Let us find the strain along [001] under uniaxial stress at which Li2HfWO6 (C2) reaches a uniaxial stress of 0.6 GPa, to within 0.1 GPa. We try settings one at a time, calculating each with the chgnet package at the CHGNet 0.3.0 level. Keep in mind that results can be obtained for -1.6, -0.8, +0.8 and +1.6 % only, so those are the settings we can check.

We start at -0.8 %. The result is -0.6 GPa.

The value so far is too low. Since more stretching needs more tensile stress, the next setting should be +0.8 %. It gives 0.6 GPa.

This is within the tolerance, so the search ends here.